To find the shear strain between [11-20] and [0001] at which MoP (WC type) has a mean nearest-neighbour distance of 2.402 Å (within 0.002 Å), I ran LDA calculations in the unnamed plane-wave code. Calculations can only be done at 0, +1.2, +2.4 and +3.6 %.

Starting at 0 %, the result is 2.426 Å. The opening run was at the limit of the settings and gave too high a value. All other settings are therefore on the same side, and +1.2 % came next. It returned 2.413 Å. The straight line through the two most recent points crosses the target at about +2.2 %. Running at +2.4 %, the nearest option, gives 2.401 Å. With this result inside the tolerance, the search is complete after three runs.